At which share of Te replaced by S does the volume per atom of HgTe (zinc blende) reach 27.8 Å³, within 0.4 Å³? Calculations with PBEsol+D3(BJ) in the unnamed code answer this. Calculations are available only at the following settings: 0, 25, 50, 75 and 100 %.

We start at 100 % and obtain 24.6 Å³.

The opening run took the outermost setting and fell short of the target. This leaves a single direction open. Moving to 75 % gives 26.6 Å³.

Drawing a straight line through the last two results puts the target near 60 %. At the nearest setting, 50 %, the result is 28.7 Å³.

The search ends without a match. Settings 50 % and 75 % are neighbours, and their results enclose the target of 27.8 Å³, yet both miss the tolerance. Closest is 50 % at 28.7 Å³. Linear interpolation places the target near 61 %.

The following table summarises each of these runs in the order in which they were made.

\begin{tabular}{lr}
\hline
share replaced (\%) & volume per atom (Å³) \\
\hline
100 & 24.6 \\
75 & 26.6 \\
50 & 28.7 \\
\hline
\end{tabular}